Among 8 crystals of three elements, the aim was an effective electron mass of 0.755 mₑ to within 0.020 mₑ. Each candidate was calculated in turn with r2SCAN+SOC in VASP. All structures had first been relaxed with r2SCAN. Values of band gap for all candidates were already available from earlier calculations:

```
candidate	band gap (eV)
Cd2TeSe (P-4m2)	0.70
MgWN2 (P6_3/mmc)	1.18
BaCu2Se2 (I4/mmm)	0.63
MgZrN2 (P3m1)	2.62
Si2Ge3Sn (Imm2)	0.42
Ca2AsI (P3m1)	2.20
SrSnO3 (cubic perovskite)	2.07
CsLi3S2 (P-3m1)	3.06
```

Among crystals of three elements, earlier results had shown that the effective electron mass was mostly larger where the band gap was larger. We used this to pick candidates. The effective electron mass of MgZrN2, the first candidate, was 0.844 mₑ. This was too high, so the next candidate had a smaller band gap: Ca2AsI, at 2.20 eV. It gave 0.757 mₑ. This was the crystal the search had been looking for, found after two runs.